This search covers 12 crystals that contain gallium. The aim is an effective hole mass of 0.17 mₑ, with a tolerance of 0.01 mₑ, and the effective hole mass is computed with PBE+D3 in GPAW for one candidate at a time. Before these calculations, the structures had already been relaxed with PBE+D3(BJ). Below are the values of band gap for all candidates, as obtained in earlier calculations.

```
candidate	band gap (eV)
Ga3InTeSe3 (P3m1)	0.38
GaIn2Se3 (Cm)	0.41
Ga6Se5S (Cm)	0.88
Ga3InSe3S (P3m1)	0.69
Ga3InSe4 (P3m1)	0.56
GaInTeSe (R3m)	0.37
Ga2SbBr (Cm)	0.63
Ga4TeSe3 (P3m1)	0.45
Ga4In4Se5S3 (P3m1)	0.60
GaIn3Se3S (P3m1)	0.39
GaInS2 (R3m)	0.94
Ga2TeSe (P3m1)	0.32
```

Among crystals that contain gallium, a larger band gap has mostly gone together with a larger effective hole mass in earlier results. That trend helps decide which candidate to try next.

A first run for Ga4TeSe3 yields 0.15 mₑ.

This falls short of the target. A candidate with a larger band gap is needed, and Ga3InSe4, with a band gap of 0.56 eV, gives 0.17 mₑ.

This crystal meets the target within the tolerance, so no further candidates were needed after two runs.